Using GPAW with HSE06@PBE, the band gap was computed candidate by candidate to find which of 12 crystals of three elements comes to 3.35 eV within 0.20 eV. For every crystal, the structure entering these calculations had first been relaxed with LDA. Below, the candidates are listed together with their mean atomic mass, which is known beforehand.

```
candidate  structure  mean atomic mass (u)
Ga3As2P         P3m1                    65
SnSiO4          Cmmm                    35
K2Sn2Se5        C2/c                    79
Cd3PbSe4          Cm                   108
Si5GeN8           Pm                    23
LaClO         P4/nmm                    63
Zn4TeSe3          Cm                    78
CdPbS2          P3m1                    96
ZrHfSe4        P-4m2                    98
ZrGeO4          Pmmn                    38
Cs2GeCl6       Fm-3m                    61
Mg3Zn5O8        Amm2                    33
```

Since, for crystals of three elements, a higher mean atomic mass has mostly been found together with a smaller band gap, this trend served as a guide for the choice. To begin, Cd3PbSe4 is taken, giving a band gap of 1.68 eV. Since the value falls short, a candidate with a lower mean atomic mass comes next. That is K2Sn2Se5 (79 u), which gives 1.57 eV. The result for K2Sn2Se5 moved away from the target, contrary to the rule of thumb, so the mean atomic mass is evidently not all that counts. Since the value is below the target, the next choice is ZrGeO4, whose mean atomic mass is lower at 38 u. The result is 2.79 eV. Below target. Next is Mg3Zn5O8, chosen for its lower mean atomic mass (33 u), with the result 3.34 eV. Because this result lies within the tolerance, this crystal is the one sought, identified after four runs.